### A crystal with a wanted volume per atom among crystals of space group P-4m2

We are given 9 crystals of space group P-4m2 and need one with a volume per atom of 22.1 Å³, to within 1.0 Å³. Candidates are calculated one by one using PET-OMAD-S in UPET 0.3.1.

The table gives the known mean atomic mass of the candidates.

\begin{tabular}{lr}
\hline
candidate & mean atomic mass (u) \\
\hline
CsKMgSe2 & 71 \\
Cu2IBr & 83 \\
GaIn3Pt2 & 134 \\
Ni2HN & 33 \\
AlGa2AsP4 & 46 \\
AlBN2 & 16 \\
Si7Sn & 39 \\
GePb3 & 174 \\
Ga4P3N & 48 \\
\hline
\end{tabular}

To guide the choice, we use a trend from earlier results for crystals of space group P-4m2: those with a higher mean atomic mass mostly have a larger volume per atom.

1. We begin with Ni2HN and obtain 8.0 Å³.
2. As the value falls short of the target, the next candidate should have a higher mean atomic mass. This is Cu2IBr, at 83 u, which gives 24.1 Å³.
3. By a straight line through the two latest results, the target lies near a mean atomic mass of 77 u. Trying CsKMgSe2 (71 u) gives 33.4 Å³.
4. The value for CsKMgSe2 went the wrong way, which shows that mean atomic mass alone does not decide the outcome. We go on. To bring the result down, the search picks a crystal with a lower mean atomic mass: Si7Sn (39 u). It gives 21.6 Å³.

With this crystal the search ends after four runs.